Screening crystals that contain hafnium by volume per atom

Goal: among 14 crystals that contain hafnium, find one whose volume per atom is 16.094 Å³ within 0.300 Å³. Method: PBE calculations in the unnamed plane-wave code, one candidate after another.

For every candidate, the mean atomic mass is already known. It is listed in the table below.

| candidate | mean atomic mass (u) |
|---|---|
| Hf3Pb3N8 (Imm2) | 91 |
| Hf2TiVSi4 (Pmm2) | 71 |
| Hf3MoN2 (Cc) | 110 |
| Hf2SiC (Pmmn) | 99 |
| ZrHfGe2O8 (Pm) | 45 |
| Hf3Sn3N8 (P-6) | 72 |
| HfMo2 (cubic Laves) | 123 |
| Hf2TiTaSi4 (Pmm2) | 87 |
| ZrHf2Ti4SnO16 (C2) | 42 |
| HfTi2Ta2NbN6 (Pmm2) | 68 |
| ZrHf3O8 (P2/m) | 63 |
| LuHf (WC type) | 177 |
| ZrHf2Nb2N5 (Imm2) | 70 |
| HfNbO4 (P2_1/c) | 56 |

Among crystals that contain hafnium, a higher mean atomic mass mostly goes with a larger volume per atom, as earlier results show. We use this to choose among the candidates.

The first calculation is for LuHf and gives 25.103 Å³. This is too high, so the next candidate should have a lower mean atomic mass. We take Hf3Pb3N8, whose mean atomic mass is 91 u. It gives 14.747 Å³. From the last two results, a straight line points to a mean atomic mass near 102 u. Hf2SiC is nearest among those left, with 99 u, and gives 15.804 Å³. No further crystals need to be checked, because this result is within the tolerance. This crystal is the one that was looked for.